To find out which share of Ni replaced by Pd gives Fe2CoNi (Pmma) a net spin moment per atom of 1.762 μB, within 0.010 μB, we carry out a series of optB88-vdW calculations in SIESTA. The crystal structures had been relaxed beforehand with PBEsol. Calculations are available only at the following settings: 0, 25, 50, 75 and 100 %.

The first run, at 75 %, gives 1.793 μB. Being above the target, this result calls for a second run to find the trend. At 100 % we obtain 1.923 μB. That moved away from the target. The next run is therefore on the other side, at 50 %, and gives 1.792 μB. The last step went the right way but not far enough, so we go on to 0 %, which gives 1.721 μB. From a linear estimate based on the last two runs, the target should be reached near 29 %. The closest setting we can use is 25 %, and it yields 1.760 μB. Since this agrees with 1.762 μB within the tolerance, the search is complete after five runs.